Selection from sheets that contain oxygen for a given electron affinity

Looking among 12 sheets that contain oxygen for an electron affinity of 3.5 eV within 0.2 eV. Electron affinity is calculated for one candidate at a time, with r2SCAN in VASP. Geometries come from an earlier relaxation with PBE+D3(BJ).

Earlier calculations give the band gap of each candidate:

```
candidate          form  band gap (eV)
TaVO5      single layer           2.20
LaBiS2O        2 layers           0.83
TeO2           2 layers           2.66
WMoO4          2 layers           1.05
PbO            2 layers           2.77
PtO2           5 layers           1.64
ZrP2H2O6       2 layers           4.89
SnO            4 layers           0.40
AlClO          3 layers           6.68
Mg2H2O3    single layer           3.42
CdMoTeO6       2 layers           3.40
WO2            4 layers           1.19
```

In earlier results for sheets that contain oxygen, the electron affinity is mostly smaller when the band gap is larger. This is used to pick candidates. Beginning with WMoO4, the result is 5.6 eV. The result is too high, so PbO follows, its band gap larger at 2.77 eV. Result 2.1 eV. The last two results, joined by a straight line, reach the target at a band gap of approximately 2.08 eV. The next candidate is therefore TaVO5 (2.20 eV), giving 6.8 eV. By a straight line through the last two points, the target lies near 2.60 eV in band gap. TeO2 (2.66 eV) is nearest and gives 3.5 eV. It is within tolerance, so this is the crystal sought.